# Cs2Zn2Br3Cl3 (P-6m2): biaxial strain in the (10-10) plane required for a given density

This search determined the biaxial strain in the (10-10) plane at which the density of Cs2Zn2Br3Cl3 (P-6m2) equalled 3.77 g/cm³ within 0.01 g/cm³, using PET-OMat-S in UPET. The available settings were limited to -1.2, 0, +1.2 and +2.4 %, and no runs were made at other values.

Starting at 0 %, the calculation returned 3.84 g/cm³. +1.2 % was tried next and gave 3.78 g/cm³. It had been chosen because the value was too high and because stretching a crystal usually lowers its density. This lay within the tolerance, and no further settings were tried.